Question: which pressure brings the minimum direct gap of SiPbS4 (I-4) to 0.31 eV, within 0.03 eV? We use PBEsol calculations in VASP to find out. Only the settings 0, 1.5, 3 and 6 GPa can be used for the runs.

The search starts at 0 GPa, with a result of 0.99 eV. The result of the first run, at an end setting, is too high. This leaves settings on one side only. So 1.5 GPa is the next choice. It gives 0.81 eV. From the last two runs, a straight line points to about 5.7 GPa. We use 6 GPa, the nearest available setting. The result is 0.31 eV. We are close enough to 0.31 eV now, so we stop. In total we made three runs.

Here are all the runs, listed in the order in which they were done.

```
pressure (GPa)	minimum direct gap (eV)
0	0.99
1.5	0.81
6	0.31
```